For Al3Ga2InN6 (P3m1), we are looking for the strain along [0001] under uniaxial stress that gives a volume per atom of 11.721 Å³ within 0.010 Å³. Each run is a PET-OMat-S calculation in UPET. Runs are only possible at -3, -2, -1 and 0 %.

At −3 %, the starting point, the result is 11.655 Å³. Our current value is too low, and stretching a crystal usually gives it more volume. That tells us which side to search, so the next setting was −1 %, giving 11.782 Å³.

A linear estimate from the last two runs points to about −2.0 %. The nearest available setting is −2 %, and it gives 11.717 Å³. This meets the target of 11.721 Å³ within the tolerance, and the search is finished.

The runs above are summed up in the table that follows, in the order we ran them.

\begin{tabular}{lr}
\hline
strain (\%) & volume per atom (Å³) \\
\hline
-3 & 11.655 \\
-1 & 11.782 \\
-2 & 11.717 \\
\hline
\end{tabular}